Aim: find the pressure at which GaBP2 (P-4m2) has a change in volume per atom of -8.2 %, within 0.6 %. The runs use SCAN in VASP. Only 5, 10, 15 and 20 GPa are on offer as run settings.

First run at 5 GPa: -3.8 %. Value too high on the first run, at the limit of the range. With only one side left to try, 15 GPa is the obvious next step. It returns -9.9 %. Drawing a straight line through the last two points puts the target near 12.2 GPa. We run the nearest available setting, 10 GPa, and get -7.1 %. No setting hits the target. 10 GPa and 15 GPa are neighbours and -8.2 % lies between their results, but neither is within the tolerance. Closest is 10 GPa at -7.1 %. A straight line between the two reaches -8.2 % at about 12.0 GPa.